Among 11 crystals of space group P-62m, the task is to identify a crystal whose shear modulus equals 14 GPa within 2 GPa. Each candidate in turn is calculated with PBEsol in the unnamed plane-wave code.

Earlier calculations give the volume per atom for each candidate, as shown in the following table.

```
candidate    volume per atom (Å³)
YAgSn                        22.7
BaBr2                        32.5
TiNiSi                       12.9
Fe6Ge2B                      11.0
Zr3Al3PdIr2                  17.1
NbMoSi                       15.1
Ti3Ta3SiGe2                  15.8
Sc3Al3Ga2Ru                  17.3
TiWGe                        15.4
YAgSi                        19.3
YAgGe                        19.9
```

The choice was guided by a trend seen in earlier results for crystals of space group P-62m, namely that a larger volume per atom mostly comes with a lower shear modulus. The first candidate is Fe6Ge2B, and its shear modulus comes out as 89 GPa. Since the result lies above the target, the next candidate should have a larger volume per atom. This is YAgSn, with 22.7 Å³, and its calculation gives 45 GPa. A linear estimate from the two most recent results places the target near a volume per atom of 30.9 Å³. Among the crystals left, BaBr2, with 32.5 Å³, is closest and yields 13 GPa. This crystal therefore meets the target of 14 GPa, and no further candidates need to be examined.